Target for Zr2TiGeO8 (Cm): a mean nearest-neighbour distance of 1.8917 Å, within 0.0008 Å. I vary the biaxial strain in the (100) plane and calculate each setting with r2SCAN in VASP. I can only run the calculations at 0, +1, +2 and +3 %.

At 0 % the first run gives 1.8893 Å. Stretching a crystal usually moves its atoms apart. With the current value too low, that points me to +1 %, and the run there gives 1.8932 Å. Search finished with no setting inside the tolerance. 0 % and +1 % sit next to each other and their results enclose 1.8917 Å. The better of the two is +1 %, giving 1.8932 Å. A straight line through both results crosses 1.8917 Å at about +0.6 %.